For Ni3PdSiGe (Pmma), which pressure gives a lattice parameter b of 3.6467 Å? Within 0.0010 Å is close enough. Calculations with r2SCAN in VASP will tell. Runs are only possible at 0, 1.5, 3, 4.5 and 6 GPa.

We start at 0 GPa. The result is 3.6559 Å. The result so far is too high. Physics gives a guide here: pressure usually shortens the lattice parameters. Following it, we choose 3 GPa and obtain 3.6446 Å.

The target lies between the results at 0 GPa and 3 GPa. So the next run is at 1.5 GPa, between the two. It gives 3.6503 Å. We stop here with no setting found. Between the neighbours 1.5 GPa and 3 GPa, the results straddle 3.6467 Å. Neither is within the tolerance. 3 GPa is nearest, giving 3.6446 Å. A straight line through both results hits the target at around 2.4 GPa.